We are looking for a crystal among 11 lanthanum-doped crystals whose substitution energy is 0.431 eV, to within 0.100 eV. Each candidate is calculated with PET-OMat-S in UPET, one after the other. For each candidate, the change in volume per atom is known from previous calculations, as listed below.

```
candidate,crystal structure,defect,change in volume (%)
SrB4S7,Pmn2_1,"La-doped, cell of 48 atoms",-1.213
MoN,P6_3mc,"La-doped, cell of 32 atoms",4.315
BaCuRuAs2,I-4m2,"La-doped, cell of 25 atoms",-2.688
Sr5Mg,R32,"La-doped, cell of 24 atoms",-1.155
SrTiO3,cubic perovskite,"La-doped, cell of 40 atoms",0.082
BaSrAlGa3,P3m1,"La-doped, cell of 24 atoms",-1.279
ZrO2,rutile,"La-doped, cell of 24 atoms",4.505
ZrSiC2,P6_3mc,"La-doped, cell of 32 atoms",2.358
SrPtSi,P2_13,"La-doped, cell of 24 atoms",-0.729
BaMg2,P6_3/mmc,"La-doped, cell of 36 atoms",-1.610
YP,rock salt,"La-doped, cell of 32 atoms",1.353
```

Earlier results for lanthanum-doped crystals show that those with a larger change in volume per atom mostly have a higher substitution energy. We use this to guide the choice of candidates.

Our first calculation was for La-doped ZrSiC2. Its substitution energy is 2.543 eV.

That is too high, so the next candidate should have a smaller change in volume per atom. We chose La-doped BaSrAlGa3, whose change in volume per atom is -1.279 %, and it gives -0.416 eV.

From a linear estimate through the last two points, the target corresponds to a change in volume per atom near -0.238 %. The closest candidate left is La-doped SrTiO3, at 0.082 %, which yields -1.362 eV.

The result for La-doped SrTiO3 moved away from the target, against the rule of thumb, so the change in volume per atom is not all that counts. Since the value is too low, we picked La-doped YP, which has a larger change in volume per atom of 1.353 %. The result is 0.342 eV.

This crystal is the one we were looking for, so the search stops here.